At which biaxial strain in the (110) plane does the mean nearest-neighbour distance of LiCl (rock salt) come to 2.5376 Å? We accept results within 0.0008 Å. The calculations use PET-OMAD-S in UPET 0.3.1. The runs are limited to 0, +0.8, +1.6 and +2.4 %.

The first result, at 0 %, is 2.5320 Å.

The value so far is too low. We know that stretching a crystal usually moves its atoms apart. So the next run used +1.6 %. It gave 2.5427 Å.

A straight line through the last two runs reaches the target at about +0.84 %. The nearest setting we can use is +0.8 %. It gives 2.5372 Å.

That is close enough to the target of 2.5376 Å. The search stops here.